## The density of states near the Fermi level of films that contain tungsten: selection of a crystal with the wanted value

From 12 films that contain tungsten, a crystal with a density of states near the Fermi level of 1.36 states/eV per atom, within 0.04 states/eV per atom, is to be found. Candidates are calculated singly with PBE in Quantum ESPRESSO. The table below lists the mean nearest-neighbour distance of every candidate, as obtained in earlier calculations.

```
candidate       crystal structure    film  mean nearest-neighbour distance (Å)
WP2(100)                     C2/m   3.7 Å                                 2.44
Ta2WMo2(100)                 C2/m   6.5 Å                                 2.64
Nb2WMo(010)                  Cmm2   4.6 Å                                 2.65
TiTaW2(010)                  Cmm2   6.9 Å                                 2.72
TiWN2(10-10)                P-3m1   9.9 Å                                 2.05
W3Mo2(100)                   C2/m  19.5 Å                                 2.68
VWN2(100)                    Imm2   4.2 Å                                 2.02
W2MoSi5Ge(010)                 Cm   6.9 Å                                 2.55
WMoN2(11-20)             P6_3/mmc   5.7 Å                                 2.08
VWO4(100)                    Cmmm  10.0 Å                                 1.90
WMoSi4(010)                  Pmmn  15.7 Å                                 2.58
W3SiGe5(010)                 Fmm2  14.1 Å                                 2.60
```

For films that contain tungsten, earlier calculations indicate that the density of states near the Fermi level is mostly higher where the mean nearest-neighbour distance is larger. Candidates are selected with this in mind.

The first candidate is WMoSi4(010), with a density of states near the Fermi level of 0.32 states/eV per atom.

The result is too low. TiTaW2(010), whose mean nearest-neighbour distance is larger at 2.72 Å, follows and gives 1.33 states/eV per atom.

The crystal sought is thus identified after two runs.